Which of these 10 crystals that contain zinc has a band gap of 3.0 eV, give or take 0.1 eV? We work through them one by one with PBE runs in FLEUR MaX-R8.1. All geometries had been relaxed with PBEsol before this step. The candidates with their known mean atomic mass:

```
candidate   structure  mean atomic mass (u)
ZnCd        CsCl type                  88.9
Zn3SbAs         Pm-3m                  78.6
CaZnO2       I4_1/amd                  34.4
MnZnTe2          R-3m                  93.9
Na2HfZnO4        C2/m                  44.2
ScZnInC2        P-4m2                  49.8
GdZnPO           R-3m                  67.4
Zn3GaNi3Sb       Amm2                  70.5
ZnCdHgS3         Imm2                  79.1
ZnAlGe           P4mm                  55.0
```

Among crystals that contain zinc, a higher mean atomic mass mostly goes with a smaller band gap in earlier results. We use that to guide the choice.

1. First candidate: Zn3GaNi3Sb, with a band gap of 0.0 eV.
2. Below target. Next is Na2HfZnO4, with a lower mean atomic mass (44.2 u). Result: 3.0 eV.

This is the crystal we were looking for, found after two runs.